Finding a target volume per atom among crystals of space group R-3m that contain silicon

The task is to find, among 13 crystals of space group R-3m that contain silicon, a crystal with a volume per atom of 15.10 Å³, within 0.70 Å³. We calculate the volume per atom for one candidate after another, with PET-OMAD-S in UPET. The following table shows the mean atomic mass for all candidates, taken as known.

```json
[
  {"candidate": "CoAuSi4", "mean atomic mass (u)": 61.4},
  {"candidate": "CoNi2IrSi8", "mean atomic mass (u)": 49.4},
  {"candidate": "MgSiP2", "mean atomic mass (u)": 28.6},
  {"candidate": "Si2B13", "mean atomic mass (u)": 13.1},
  {"candidate": "BaSi2", "mean atomic mass (u)": 64.5},
  {"candidate": "HfSiO4", "mean atomic mass (u)": 45.1},
  {"candidate": "Ti3SiS8", "mean atomic mass (u)": 35.7},
  {"candidate": "Nb2SiC", "mean atomic mass (u)": 56.5},
  {"candidate": "HfTiSi2", "mean atomic mass (u)": 70.6},
  {"candidate": "SiC4", "mean atomic mass (u)": 15.2},
  {"candidate": "SiSn", "mean atomic mass (u)": 73.4},
  {"candidate": "FePdSi4", "mean atomic mass (u)": 45.8},
  {"candidate": "YSi2", "mean atomic mass (u)": 48.4}
]
```

To choose among the candidates, we use a trend seen in earlier results for crystals of space group R-3m that contain silicon: those with a higher mean atomic mass mostly show a larger volume per atom.

The calculation for CoNi2IrSi8 comes first and gives 13.43 Å³. Since the value is too low, the next candidate should have a higher mean atomic mass. We take Nb2SiC, with 56.5 u, which gives 13.89 Å³. That lies below the target, so we look for a higher mean atomic mass. The choice is CoAuSi4, whose mean atomic mass is 61.4 u, and the result is 14.83 Å³. With this, the target of 15.10 Å³ is met, and the search among the crystals ends.